Using r2SCAN in VASP, the minimum direct gap of BaNaTiBiO6 (F-43m) is calculated at several values of the pressure until it comes to 1.50 eV, within 0.03 eV. The available settings are 0, 3, 6 and 12 GPa. Runs at other values are not possible.

At 0 GPa the result is 1.18 eV. Next run: 3 GPa, which gives 1.33 eV. It was chosen because the first run used a setting at one end of the range and gave too low a value, so all remaining candidates lie on one side.

Drawing a straight line through the last two points puts the target near 6.4 GPa. We run at 6 GPa, the closest setting, and get 1.48 eV. The result falls within the tolerance. No further runs are needed.